We're searching for the biaxial strain in the (001) plane that gives IrO2 (rutile) a basal-plane Drude plasma energy of 4.161 eV, plus or minus 0.004 eV, by running PBEsol in the unnamed plane-wave code at several settings. The set of possible runs is limited to 0, +0.8, +1.6 and +2.4 %.

Starting at 0 %, the result is 4.240 eV. So the opening run was at the edge of the range, and it gave too high a value. There is no room to go further out, which means every remaining candidate is on one side. We take +1.6 % next and get 4.171 eV. That step went the right way, but not far enough, so we go further, to +2.4 %. It gives 4.159 eV. This result is within the tolerance, which ends the search.

Here are all the runs described above, in the order they were made.

| strain (%) | basal-plane Drude plasma energy (eV) |
|---|---|
| 0 | 4.240 |
| 1.6 | 4.171 |
| 2.4 | 4.159 |